Picking out one of the elemental crystals by its Debye temperature

The task is to pick, from 10 elemental crystals, one with a Debye temperature of 267 K, allowing 6 K either way. The Debye temperature of each candidate is calculated with CHGNet 0.3.0 in the chgnet package, one at a time. The table below lists the mean nearest-neighbour distance for each candidate, taken from earlier calculations.

| candidate | mean nearest-neighbour distance (Å) |
|---|---|
| Nb (bcc) | 2.8840 |
| Y (fcc) | 3.5976 |
| Al (hcp) | 2.8270 |
| Zr (P6/mmm) | 2.9911 |
| Co (hcp) | 2.4811 |
| Cu (fcc) | 2.5576 |
| Si (R-3) | 2.3391 |
| Au (fcc) | 2.9498 |
| Fe (bcc) | 2.4657 |
| Ir (fcc) | 2.7411 |

To choose among the candidates, we relied on a trend seen in earlier results for elemental crystals: a larger mean nearest-neighbour distance mostly goes with a lower Debye temperature. The calculation for Y, the first candidate, gives 145 K. This is too low, so we next take a crystal with a smaller mean nearest-neighbour distance: Zr, whose mean nearest-neighbour distance is 2.9911 Å. It gives 147 K. We need to bring the value up, so the next crystal should have a smaller mean nearest-neighbour distance. We pick Fe (2.4657 Å) and get 266 K. This crystal is therefore the one we set out to find, with 267 K as the target, and no further candidates needed checking.